The question addressed here is which strain along [0001] under uniaxial stress brings the band gap of Ca2TeSe (R3m) to 2.585 eV, to within 0.007 eV, and it is answered by a series of WC calculations with FLEUR. Before these calculations, the crystal structures had been relaxed with PBEsol. Only the settings -1.5, -0.75, 0, +0.75 and +1.5 % are admissible in the runs, which means that the search proceeds over these values alone.

We begin at 0 %, where the calculation yields 2.517 eV. Since the value is too low and a single point cannot indicate which way to proceed, a second run at +1.5 % follows. It gives 2.440 eV. A straight line through the last two runs reaches the target at about -1.32 %. The nearest available setting is -1.5 %, and there the calculation gives 2.589 eV. Since this falls inside the tolerance, the search ends, after three runs in total.